This section follows a search among 11 bismuth-doped crystals for a change in volume per atom of 1.8 %, within 0.1 %, in which the candidates are calculated one at a time with MACE-MPA-0 in MACE 0.3.16.

The distance to the site's neighbours of each candidate is already known from earlier calculations and is listed in the following table.

| candidate | crystal structure | defect | mean distance to neighbours (Å) |
|---|---|---|---|
| Al2O3 | R-3c | Bi-doped, cell of 70 atoms | 2.2732 |
| Li2TaNbO6 | Amm2 | Bi-doped, cell of 40 atoms | 2.2288 |
| BeS | zinc blende | Bi-doped, cell of 54 atoms | 2.3710 |
| TiMo3N4 | P-6m2 | Bi-doped, cell of 32 atoms | 2.4067 |
| BaLi4Se2I2 | P4/mmm | Bi-doped, cell of 36 atoms | 2.7224 |
| CdSe | zinc blende | Bi-doped, cell of 32 atoms | 2.8941 |
| SnPbSe2 | R-3m | Bi-doped, cell of 28 atoms | 3.0054 |
| Cd5Hg2Te6Se | Imm2 | Bi-doped, cell of 28 atoms | 2.8745 |
| HfVO4 | Pmn2_1 | Bi-doped, cell of 24 atoms | 2.3180 |
| Li2ZnSnSe4 | I-4 | Bi-doped, cell of 32 atoms | 2.8535 |
| Si2GeSn | P-4m2 | Bi-doped, +2% biaxial strain in the (001) plane, cell of 32 atoms | 2.6932 |

Earlier results for bismuth-doped crystals show that those with a larger distance to the site's neighbours mostly have a smaller change in volume per atom. This guides the choice among the candidates.

The search starts with Bi-doped SnPbSe2, and the result is 0.2 %. This is too low, so a crystal with a smaller distance to the site's neighbours comes next: Bi-doped Li2ZnSnSe4, whose distance to the site's neighbours is 2.8535 Å. It gives 3.0 %. Taking the last two results as lying on a straight line, one expects the target near a distance to the site's neighbours of 2.9186 Å. We therefore calculate Bi-doped CdSe, whose distance to the site's neighbours of 2.8941 Å is the closest left, and obtain 1.9 %. This time the target is met: Bi-doped CdSe gives 1.9 %, found after three runs.